This search covers 13 crystals of space group P-4m2. The target is a volume per atom of 21.926 Å³, within 0.700 Å³, and each candidate gets its own PBE run in VASP.

Each candidate's mean atomic mass is given here:

| candidate | mean atomic mass (u) |
|---|---|
| Co4Ni3Cu | 59 |
| LuAlSnC2 | 69 |
| CuAgH2O2 | 34 |
| La2InNiSb4 | 117 |
| Nb6AuIr | 118 |
| Nd2MnFe3Si4 | 62 |
| Tb2Zr2Co3P8 | 62 |
| Ca2Pb3Sb3 | 133 |
| VSi5C6 | 22 |
| La2GaNiSb4 | 112 |
| Zr2Al3In3 | 76 |
| B2SbAs | 55 |
| Mg4Te3S | 64 |

In crystals of space group P-4m2, a larger volume per atom mostly goes with a higher mean atomic mass, according to earlier results. This guides the search. We calculate LuAlSnC2 first and get 17.661 Å³. The value is below the target. We move to a higher mean atomic mass and try Zr2Al3In3 (76 u), which gives 20.125 Å³. This is too low, so we pick a crystal with a higher mean atomic mass: La2GaNiSb4, at 112 u. It gives 25.553 Å³. Summary: no hit. Expected mean atomic mass: between 76 u and 112 u, based on the results and the search rule. Untried candidates in that range: none. Closest result: Zr2Al3In3, with 20.125 Å³.